We search 9 films that contain oxygen for an electron affinity of 2.9 eV, within 0.1 eV. One candidate is calculated at a time, with PBE+D3(BJ) in SIESTA. Before these calculations, all structures had been relaxed with PBEsol.

Below is the band gap for each candidate. These values come from earlier calculations.

```
candidate      crystal structure    film  band gap (eV)
MgZnO2(11-20)                R3m   4.9 Å          2.208
ZnSb2O6(001)            P4_2/mnm   9.3 Å          0.818
GaInO3(10-10)           P6_3/mmc   5.8 Å          1.373
SiO2(001)               P4_12_12  21.1 Å          4.041
Bi2SeO2(101)              I4/mmm   7.4 Å          1.745
MgSn2O5(001)                Cmcm  10.2 Å          0.947
SnO2(0001)                P3_121  10.4 Å          1.758
LiAlO2(11-20)               R-3m  14.0 Å          3.697
La2S2O(010)                 Pnma   4.1 Å          2.647
```

For films that contain oxygen, earlier results link the two properties. Those with a larger band gap mostly have a smaller electron affinity. The next candidate is chosen on this basis.

First candidate: MgSn2O5(001). Result: 5.4 eV.

This is too high. So a crystal with a larger band gap is next: La2S2O(010), with 2.647 eV. It gives 2.4 eV.

A straight line through the last two results points to a band gap of about 2.364 eV. So MgZnO2(11-20), with 2.208 eV, is next. This gives 2.9 eV.

This is the crystal the search looked for.